# Locating a crystal with a chosen elastic constant C13 among crystals of space group I4_1md

Aim of this experiment: find, among 14 crystals of space group I4_1md, one with an elastic constant C13 of 194.52 GPa (tolerance 5.00 GPa). Method: PBEsol in the unnamed plane-wave code, one candidate after the other.

The table below lists the volume per atom of each candidate, known from earlier calculations.

<table>
<tr><th>candidate</th><th>volume per atom (Å³)</th></tr>
<tr><td>LaIrGe</td><td>22.09</td></tr>
<tr><td>TiNbCN</td><td>10.22</td></tr>
<tr><td>MoSnO4</td><td>11.75</td></tr>
<tr><td>In2TeS2</td><td>31.10</td></tr>
<tr><td>SnSiO4</td><td>10.02</td></tr>
<tr><td>WMoC</td><td>12.13</td></tr>
<tr><td>AlIrO4</td><td>9.72</td></tr>
<tr><td>VSiO4</td><td>8.73</td></tr>
<tr><td>ZrNbCN</td><td>11.48</td></tr>
<tr><td>InIrO4</td><td>11.67</td></tr>
<tr><td>LaAlGe</td><td>22.82</td></tr>
<tr><td>HfNbCN</td><td>11.29</td></tr>
<tr><td>TiMoC</td><td>12.62</td></tr>
<tr><td>NbVO4</td><td>10.77</td></tr>
</table>

Earlier results for crystals of space group I4_1md show that those with a larger volume per atom mostly have a lower elastic constant C13. This guides the choice of the next candidate. For NbVO4, the first candidate, the elastic constant C13 is 157.01 GPa. Since we are below the target, we move to a smaller volume per atom. VSiO4, at 8.73 Å³, gives 197.19 GPa. The search is complete: this is the crystal we were after, found after two runs.